Finding the pressure for a target lattice parameter a in KCl (rock salt)

The task is to find the pressure that gives KCl (rock salt) a lattice parameter a of 5.974 Å. The result may differ from the target by 0.020 Å. Each run uses optB88-vdW in SIESTA 5.4.2. The available settings are limited to 0, 2, 4 and 8 GPa.

The first run is at 0 GPa. It gives 6.274 Å.

The last value was too high. It is known that pressure usually shortens the lattice parameters. We therefore try 4 GPa. With this setting the result is 5.986 Å. This value is close enough to 5.974 Å. The search ends after two runs.